### Matching a target in-plane Young's modulus within a set of single layers

Among 11 single layers, one with an in-plane Young's modulus within 4.0 N/m of 117.8 N/m is sought. Calculations are performed with PBEsol in ABINIT 10.8.3 for a single candidate at a time. The candidates and their mean nearest-neighbour distance, as known from earlier calculations, are given in the table below.

```
candidate  mean nearest-neighbour distance (Å)
BP                                      1.8476
MoSe2                                   2.5171
BAs                                     1.9413
SnS2                                    2.5711
BSb                                     2.1366
GaSe                                    2.4456
ZrSe2                                   2.6937
ZrTe2                                   2.9012
PbCl2                                   2.8947
PbI2                                    3.2156
SnSe2                                   2.7090
```

Since earlier results for single layers show a lower in-plane Young's modulus mostly where the mean nearest-neighbour distance is larger, the candidates are chosen with this in view.

1. Starting with ZrSe2, one obtains an in-plane Young's modulus of 65.9 N/m.
2. Since the result is too low, the search moves to a smaller mean nearest-neighbour distance. The candidate BSb, whose mean nearest-neighbour distance is 2.1366 Å, gives 88.2 N/m.
3. The value is below the target. A smaller mean nearest-neighbour distance is therefore sought, and BP (1.8476 Å) is calculated next, giving 136.1 N/m.
4. The last two results, joined by a straight line, point to a mean nearest-neighbour distance of about 1.9580 Å. Calculation for the nearest remaining candidate, BAs with 1.9413 Å, returns 118.7 N/m.

It is thus the crystal that was sought, and the search ends here.